**Selection of crystals that contain silicon by effective electron mass**

The question considered here is which of 9 crystals that contain silicon has an effective electron mass of 0.192 mₑ, within 0.020 mₑ. The effective electron mass is calculated for one candidate at a time with mBEEF in VASP 6.6.1. Listed below is the minimum direct gap of each candidate, as found in earlier calculations.

| candidate | structure | minimum direct gap (eV) |
|---|---|---|
| SiO2 | P4_12_12 | 6.3 |
| BaNa2SiTe4 | I-42m | 1.8 |
| CdSiAs2 | I-42d | 1.2 |
| Cd2SiSnP4 | I-4 | 1.7 |
| BaNa2SiSe4 | I-42m | 3.0 |
| CdCu2SiSe2S2 | Fmm2 | 1.2 |
| MgCu2SiS4 | I-42m | 2.4 |
| BaNa2SiS4 | I-42m | 3.7 |
| TiSiO4 | F-43m | 4.9 |

Earlier results for crystals that contain silicon show that those with a larger minimum direct gap mostly have a larger effective electron mass. This guides the choice of candidates.

The first calculation concerns TiSiO4, and the result is 3.479 mₑ. The value lies above the target. The search therefore turns to CdCu2SiSe2S2, whose minimum direct gap of 1.2 eV is smaller, and obtains 0.190 mₑ. This crystal therefore meets the requirement, and the search ends.